Search over biaxial strain in the (010) plane for a target band gap of BiSBr (Pnma)

At which biaxial strain in the (010) plane does the band gap of BiSBr (Pnma) reach 1.830 eV, within 0.005 eV? LDA calculations in GPAW are used to find out. The geometries come from a prior relaxation with r2SCAN+D3(BJ). No settings other than 0, +1.2, +2.4 and +3.6 % can be run.

A first calculation at 0 % returns 1.784 eV. Too low a value from the first run, made at the outermost setting, leaves one side to search. Running +2.4 % next yields 1.872 eV. The last two runs, joined by a straight line, point to about +1.3 %. At +1.2 %, the nearest setting available, the result is 1.831 eV. The tolerance is met, and the search concludes.